Here we look for a biaxial strain in the (001) plane that brings the mean nearest-neighbour distance of FeB (Pnma) to 1.9533 Å. The tolerance is 0.0010 Å. The runs use PET-OMat-S in UPET 0.3.1. Pick from -1.6, -0.8, 0, +0.8 and +1.6 %. Those are the only settings we can run.

The first run, at 0 %, gives 1.9655 Å. The last value was too high. Since stretching a crystal usually moves its atoms apart, the right move is toward -0.8 %. The result there is 1.9532 Å. Good, that is within the tolerance. No more runs are needed.